At what biaxial strain in the (001) plane does the strain normal to the plane of Al2GaBP4 (Pm) reach 0.788 %, to within 0.200 %? In this example we answer that question with PBE calculations in VASP. We are limited to a fixed set of settings here, namely -2, -1, +1 and +2 %, so no other values can be chosen.

A first run at +1 % returns -0.813 %.

With the value currently too low, we can use the fact that a crystal that is stretched in a plane usually gets thinner across it. This points us to -2 %, which gives 1.623 %.

A linear estimate from the last two runs points to about -1.0 %. The nearest setting we can use is -1 %, and it gives 0.823 %.

This is within the tolerance, so the search ends here.